Which uniaxial strain along x gives ZnO (wurtzite) the wanted energy above the undeformed crystal

I looked for the uniaxial strain along x at which the energy above the undeformed crystal of ZnO (wurtzite) comes to 1.0 meV/atom, within 0.3 meV/atom, using PBEsol in the unnamed code. The setup allows runs at +0.6, +1.2, +1.8, +2.4 and +3 % and at no other settings.

I started at +1.8 %, which gives 2.4 meV/atom.

The value so far is too high. Since the energy rises as the crystal is deformed further, the next run was +1.2 %, which gave 1.1 meV/atom.

The target is met at +1.2 %, with 1.1 meV/atom, after two runs in total.